Band gap of SiC (wurtzite) as a function of biaxial strain in the (0001) plane

This section determines, by PBE calculations in ABINIT 10.8.3, the biaxial strain in the (0001) plane for which the band gap of SiC (wurtzite) is 2.35 eV, within 0.01 eV. The structures used here had been relaxed previously with a separate method, PBEsol. The admissible settings for a run are limited to -1, -0.5, 0, +0.5 and +1 %.

Starting at -1 %, the calculation gives 2.15 eV. The value from the first run was too low, and that run already used an extreme setting. So the search can only go one way. -0.5 % comes next and gives 2.22 eV. Drawing a straight line through the two latest results gives about +0.43 % for the target. The run is made at +0.5 %, the nearest available setting, and yields 2.35 eV. As this is within the tolerance of the target value, no further runs were made. The search required three runs.